**Using biaxial strain in the (001) plane to steer ZrHf2S6 (C2/m) toward a chosen volume per atom**

Target: a volume per atom of 20.596 Å³ for ZrHf2S6 (C2/m), with a tolerance of 0.060 Å³. The setting to vary is the biaxial strain in the (001) plane, and the calculations use PET-OMat-S+D3(BJ) in UPET. Only the settings -4.5, -3, -1.5 and 0 % are available, so the search is limited to these values.

Run one is at 0 %. It gives 21.615 Å³. Our value is too high, and stretching a crystal usually gives it more volume. The search therefore moves to −1.5 %, where we get 21.145 Å³. From the last two runs, a linear estimate points to −3.3 %. Rounding to the nearest available setting, we run at −3 % and obtain 20.719 Å³. Right direction, but still short. Going on to −4.5 % gives 20.423 Å³. No setting meets the tolerance. The target 20.596 Å³ falls between −4.5 % and −3 %, two neighbouring settings, and the closer of the two is −3 % at 20.719 Å³. Interpolating linearly between them gives about −3.6 %.